The aim of this part was to find the pressure at which the mean nearest-neighbour distance of SiC (R3m) reached 1.886 Å, within 0.001 Å. To answer this, calculations were run with PBEsol in VASP. The only settings at which runs could be carried out were 0, 2, 4, 6 and 8 GPa.

I started at 8 GPa, which gave 1.865 Å. At this point the value was too low. From physics, pressure usually brings the atoms closer together. Following this, 6 GPa was run next and gave 1.870 Å. A linear estimate from the last two runs put the target at about -0.4 GPa. The closest setting available was 0 GPa, and the run there gave 1.886 Å. This met the target of 1.886 Å within the tolerance, so the search was complete.